At which pressure does the change in volume per atom of Al2Ga2Se3S (P3m1) come to -8.90 %, within 0.30 %? We answer this with calculations using r2SCAN+D3(BJ) in GPAW. Runs are possible only at 1, 2, 3 and 4 GPa, and the search therefore stays within this set.

Starting at 2 GPa, we find -5.22 %.

This is too high, and one run does not show which way to go, so we make a second run at 3 GPa. It gives -7.10 %.

A straight line through the two latest runs points to about 4.0 GPa. The closest available setting, 4 GPa, returns -8.70 %.

That meets the tolerance, so no further run is needed.